At which strain along [010] under uniaxial stress does the density of Ta5NbN6 (Cm) come to 12.995 g/cm³ within 0.010 g/cm³? This was determined from a series of PBE calculations performed with SIESTA. Runs are available at -3, -2, -1 and 0 % and at no other settings.

At -2 %, the calculated value is 13.062 g/cm³. The current value is too high. As stretching a crystal usually lowers its density, the appropriate next setting is 0 %, and this yields 12.917 g/cm³. A linear estimate based on the last two points places the target near -1.1 %. We therefore ran at -1 %, the closest setting available, and obtained 12.991 g/cm³. This lies within the tolerance, and the search ends here.

A full record of the runs, in the order in which they were made, is given below.

| strain (%) | density (g/cm³) |
|---|---|
| -2 | 13.062 |
| 0 | 12.917 |
| -1 | 12.991 |